Among 14 films that contain calcium, we look for one whose ionisation energy is 6.05 eV, give or take 0.10 eV, using PBE in VASP to calculate one candidate after another.

The following table lists the band gap of the candidates, known from earlier calculations.

| candidate | crystal structure | film | band gap (eV) |
|---|---|---|---|
| CaCd2As2(11-20) | P-3m1 | 8.9 Å | 0.4 |
| CaTiTeO2(11-20) | P3m1 | 3.7 Å | 1.6 |
| CaMnO3(100) | Pnma | 8.0 Å | 0.2 |
| Sr3Ca2PbCl12(11-20) | – | 8 Å, Ca at the surface | 4.0 |
| CaGa2Sb2(11-20) | R-3m | 8.7 Å | 0.2 |
| Ba2CaMoO6(110) | Fm-3m | 9.0 Å | 1.9 |
| CaGaGeH(11-20) | P3m1 | 4.2 Å | 0.6 |
| Ca2HF3(111) | – | 13 Å, H at the surface | 4.6 |
| Ca4ZnO5(110) | I4/m | 15.9 Å | 2.3 |
| SrCaSi(001) | Pnma | 9.1 Å | 0.3 |
| CaO(001) | rock salt | 19.4 Å | 2.9 |
| CaV2O6(010) | C2/m | 7.3 Å | 2.9 |
| CaZrPN(11-20) | R3m | 5.3 Å | 1.2 |
| CaHfTeO2(100) | I4mm | 7.6 Å | 1.1 |

A pattern from earlier results for films that contain calcium helps here: those whose band gap is larger mostly have an ionisation energy that is higher.

Calculated first, CaHfTeO2(100) yields an ionisation energy of 2.98 eV.

That is too low, so the next candidate should have a larger band gap: Ca2HF3(111), at 4.6 eV. It gives 5.98 eV.

This crystal meets the target, and the search stops here.